A minimum direct gap of 2.79 eV, within 0.10 eV, is the target for a search among 14 crystals of space group R3m. Each candidate is calculated in turn with HSE06 in VASP 6.6.1. The geometries used here were obtained from an earlier relaxation with r2SCAN.

Each candidate is listed below with its known mean atomic mass.

```json
[
  {"candidate": "Al4InP4N", "mean atomic mass (u)": 36},
  {"candidate": "Ga5As4P", "mean atomic mass (u)": 68},
  {"candidate": "Si9Ge", "mean atomic mass (u)": 33},
  {"candidate": "Al2In3As3P2", "mean atomic mass (u)": 69},
  {"candidate": "InTlSe2", "mean atomic mass (u)": 119},
  {"candidate": "YSc2In2N5", "mean atomic mass (u)": 48},
  {"candidate": "Al5As4P", "mean atomic mass (u)": 47},
  {"candidate": "AlN", "mean atomic mass (u)": 20},
  {"candidate": "Zn3HgSeS3", "mean atomic mass (u)": 71},
  {"candidate": "Ga7Sb2As4P", "mean atomic mass (u)": 76},
  {"candidate": "Sc4ZnAs4S", "mean atomic mass (u)": 58},
  {"candidate": "Zn7Se3S4", "mean atomic mass (u)": 59},
  {"candidate": "Al2In2AsP3", "mean atomic mass (u)": 56},
  {"candidate": "Si5Ge6Sn3", "mean atomic mass (u)": 67}
]
```

For crystals of space group R3m, earlier results indicate that the minimum direct gap is mostly smaller where the mean atomic mass is higher. Candidates are chosen accordingly.

The first candidate is Al2In3As3P2, with a calculated minimum direct gap of 1.44 eV. With the result too low, YSc2In2N5 is calculated next, as its mean atomic mass of 48 u is lower. The value obtained is 2.84 eV. This crystal is therefore the one sought, and the search ends after two runs.